## Matching a required ionisation energy of Ta2O5 (Cmmm) through the thickness of a film with (110) faces

The question was at which thickness of a film with (110) faces Ta2O5 (Cmmm) would have an ionisation energy of 6.47 eV, to within 0.02 eV. Calculations with PBE in GPAW 26.7.0 were used to answer it. We were able to run the calculations at 3.7, 7.4, 11.1 and 14.9 Å and at no other settings.

The search began at 3.7 Å, with a result of 6.79 eV. With the first result too high at the outermost setting, only one direction was left to search. I then ran 11.1 Å, and it gave 6.51 eV. The last step had gone in the right direction but not far enough, so the next run was at 14.9 Å, further on. This gave 6.46 eV. As this was close enough to 6.47 eV, the search was finished.

The runs were recorded in the table below in the same order as they were made.

```
thickness (Å)  ionisation energy (eV)
3.7                              6.79
11.1                             6.51
14.9                             6.46
```